To find which of 9 crystals that contain bromine has a band gap of 1.813 eV within 0.070 eV, calculations with rev-vdW-DF2 in VASP were carried out candidate by candidate. The geometries were taken from an earlier relaxation with PBEsol.

The candidates are listed below together with their known mean atomic mass.

| candidate | structure | mean atomic mass (u) |
|---|---|---|
| Cs2Pb2IBr2Cl3 | Pmm2 | 107.33 |
| Cs2Pb2Br5Cl | Fmm2 | 111.52 |
| Rb2Pb2IBr2Cl3 | Pmm2 | 97.84 |
| K4PBr | R-3m | 44.54 |
| Cs6Br4O | R-3c | 103.01 |
| CsRbPb2IBr2Cl3 | Pmm2 | 102.58 |
| Cd3Br4F2 | I4/mmm | 77.20 |
| Fe2AsBr | P-6m2 | 66.63 |
| CsGeBr3 | R3m | 89.05 |

In the search, use was made of the tendency, seen in earlier results for crystals that contain bromine, of a higher mean atomic mass to go mostly with a larger band gap.

A value of 0.000 eV was obtained for the first candidate, Fe2AsBr. Too low a result led to the choice of a crystal with a higher mean atomic mass, namely Cs2Pb2Br5Cl (111.52 u), which yielded 1.772 eV. The result matches the target of 1.813 eV, and the search among the crystals was ended.